We search 14 crystals of space group Pm that contain germanium for one with a Debye temperature of 312.35 K, within 6.00 K, and calculate each candidate in turn with MACE-MPA-0 in MACE 0.3.16.

The table below lists the volume per atom of each candidate from earlier calculations.

```json
[
  {"candidate": "ZrHfSiGeO8", "volume per atom (Å³)": 11.375},
  {"candidate": "NiPd3Si2Ge2", "volume per atom (Å³)": 14.884},
  {"candidate": "NiPtRu2Si3Ge", "volume per atom (Å³)": 14.116},
  {"candidate": "BaZrAl4SiGe3", "volume per atom (Å³)": 21.701},
  {"candidate": "Pt4SiGe3", "volume per atom (Å³)": 16.358},
  {"candidate": "BaZrAl4Si3Ge", "volume per atom (Å³)": 21.176},
  {"candidate": "PtRu3Si3Ge", "volume per atom (Å³)": 14.426},
  {"candidate": "Co2NiRuGe4", "volume per atom (Å³)": 13.944},
  {"candidate": "Si3Ge2PbN8", "volume per atom (Å³)": 12.251},
  {"candidate": "Ti3PdSi2Ge2", "volume per atom (Å³)": 16.182},
  {"candidate": "HfNb3Si3Ge", "volume per atom (Å³)": 16.062},
  {"candidate": "PdIr3SiGe3", "volume per atom (Å³)": 15.703},
  {"candidate": "ZrNi3Si3Ge", "volume per atom (Å³)": 14.270},
  {"candidate": "Pt3IrSi2Ge2", "volume per atom (Å³)": 15.780}
]
```

Among crystals of space group Pm that contain germanium, a larger volume per atom mostly goes with a lower Debye temperature, according to earlier results. This guides which candidate we try.

We start with Pt3IrSi2Ge2, which gives 297.17 K. Too low, so we pick NiPd3Si2Ge2, with a smaller volume per atom of 14.884 Å³, and get 346.84 K. From the last two points, a straight line gave about 15.506 Å³ for the volume per atom at the target. PdIr3SiGe3, with 15.703 Å³, was nearest among those left and gave 312.56 K. The search therefore ends with this crystal as the one we are looking for.